I had 9 films that contain gallium and wanted one with a surface energy of 0.545 J/m², give or take 0.040 J/m². Using PBE in VASP 6.6.1, I calculated the surface energy for one candidate after another. I started from earlier calculations, which provide the mean nearest-neighbour distance of every candidate, as listed below.

| candidate | crystal structure | film | mean nearest-neighbour distance (Å) |
|---|---|---|---|
| ScGaAu(11-20) | P6_3mc | 8.9 Å | 2.69 |
| GaInAsN(11-20) | R3m | 5.7 Å | 2.10 |
| AlGa3AsP3(010) | Cm | 9.8 Å | 2.38 |
| Ga2In3As5(010) | Cm | 4.2 Å | 2.50 |
| GaIn2As2P(100) | I-4m2 | 4.2 Å | 2.49 |
| GaIn2AsP2(100) | Imm2 | 6.2 Å | 2.46 |
| AlGa2N3(010) | Imm2 | 4.8 Å | 1.87 |
| Ga2SbAsP2(100) | Imm2 | 7.8 Å | 2.47 |
| GaBi(110) | zinc blende | 4.6 Å | 2.75 |

Earlier results offer a useful hint for films that contain gallium. Those with a larger mean nearest-neighbour distance mostly have a lower surface energy, so I chose with that in mind.

The search opens with AlGa3AsP3(010), whose surface energy turns out to be 0.723 J/m². Since the value is too high, I chose Ga2SbAsP2(100), with a mean nearest-neighbour distance of 2.47 Å, which is larger. The result is 0.532 J/m². That meets the target of 0.545 J/m², so this crystal is the one.